At which share of Bi replaced by Sb does the Debye temperature of YBi (rock salt) come to 248 K, within 3 K? Calculations with PBE in the unnamed plane-wave code answer this. Runs can only be set up at the following settings: 0, 25, 50, 75 and 100 %.

The search begins at 0 %, which gives 207 K. Since the starting setting was an extreme one and its result came out too low, the search can only move in one direction. Trying 50 % gives 234 K. From a linear estimate based on the last two runs, the target lies near 76 %. The closest setting we can use is 75 %, giving 248 K. The target of 248 K is now met within the tolerance, and the search is complete.